Search over pressure for Mo4TeSeS6 (Pm): the minimum direct gap should come to 1.541 eV within 0.004 eV. Calculations: HSE06@PBE, GPAW. Structures were relaxed beforehand with PBE+D3(BJ). Only the settings 0, 2, 4 and 8 GPa are open for runs.

At 2 GPa the calculation gives 1.608 eV.

Too high. One run does not show which way to go, so a second run is made at 8 GPa: 1.532 eV.

Between 2 GPa and 8 GPa the result crosses the target. Trying 4 GPa: 1.543 eV.

That is near enough to 1.541 eV, so the search ends after three runs.